The target is a band gap of 1.00 eV, within 0.07 eV, among 10 crystals of space group P3m1 that contain sulfur. Calculations with revTPSS in VASP were done for one candidate at a time. Before these calculations, the structures were relaxed using a different method, PBEsol. The mean atomic mass of each candidate is already known and is listed in the table below.

| candidate | mean atomic mass (u) |
|---|---|
| MgPb2SeS2 | 97 |
| CdZnS2 | 60 |
| Cd2SeS | 84 |
| Cd6TeS5 | 80 |
| ZnHgS2 | 83 |
| MgZn2SeS2 | 50 |
| Zn2SeS | 60 |
| Hg2SeS | 128 |
| ZnCd5S6 | 68 |
| MgCd2SeS2 | 65 |

Previous results indicate that, for crystals of space group P3m1 that contain sulfur, those with a higher mean atomic mass tend to have a smaller band gap. I used this to select the candidates.

1. The first candidate is Zn2SeS, and its band gap comes out as 1.77 eV.
2. As this is too high, a crystal with a higher mean atomic mass was needed, and Cd2SeS, at 84 u, gives 0.96 eV.

The result is within the tolerance of the target, which means this is the crystal being looked for. The search took two runs.